At what biaxial strain in the (0001) plane does the volume per atom of Li2MoSnO6 (R-3) come to 9.5 Å³, within 0.1 Å³? Calculations with LDA in Quantum ESPRESSO 7.5 answer this. The available settings are limited to -4.5, -3, -1.5 and 0 %.

The first calculation is done at 0 %. It comes out at 10.1 Å³. Our current value is too high, and stretching a crystal usually gives it more volume. The search therefore moves to -1.5 %, which gives 10.0 Å³. The last step went the right way but not far enough, so we go on to -3 %. It gives 9.8 Å³. Drawing a straight line through the last two results, we expect the target near -5.3 %. We take the closest available setting, -4.5 %, and get 9.6 Å³. This is close enough to the target, and no further runs are needed.